Using HSE06 in VASP 6.6.1, we work through 11 films that contain lanthanum, one at a time, in search of an ionisation energy of 3.280 eV within 0.100 eV. The crystal structures come from an earlier relaxation with PBEsol.

For each candidate, the band gap is already known from earlier calculations:

```
candidate,crystal structure,film,band gap (eV)
LaGdO3(11-20),–,"7 Å, La at the surface",3.558
LaTeF(100),P4/nmm,6.4 Å,1.604
KLaTiO4(100),P4/nmm,9.5 Å,4.090
LaYSc2O6(010),Cm,6.9 Å,3.864
La2ScInO6(010),P2_1/c,5.7 Å,4.221
RbLaS2(11-20),R-3m,8.5 Å,3.476
La2Zn2BiSbO2(100),–,"8 Å, Bi at the surface",0.874
LaTaSi2O8(100),I-4m2,10.3 Å,4.594
La2Zn2SbPO2(100),–,"8 Å, P at the surface",1.407
LaTaO4(001),P2_1/c,7.6 Å,5.574
LaZnSbO(100),–,"8 Å, Sb at the surface",1.226
```

Among films that contain lanthanum, a larger band gap mostly goes with a higher ionisation energy, according to earlier results. The search uses this to pick the next candidate.

We calculate La2ScInO6(010) first and obtain 5.810 eV. This is too high, so we turn to a crystal with a smaller band gap: LaTeF(100), with 1.604 eV, which gives 4.510 eV. We continue with La2Zn2BiSbO2(100), whose band gap is smaller at 0.874 eV, because the last result is too high. This yields 3.072 eV. A linear estimate from the last two results places the target near a band gap of 0.980 eV. The nearest remaining candidate is LaZnSbO(100) (1.226 eV), which yields 3.304 eV. With this value within the tolerance, the search has found its crystal after four runs.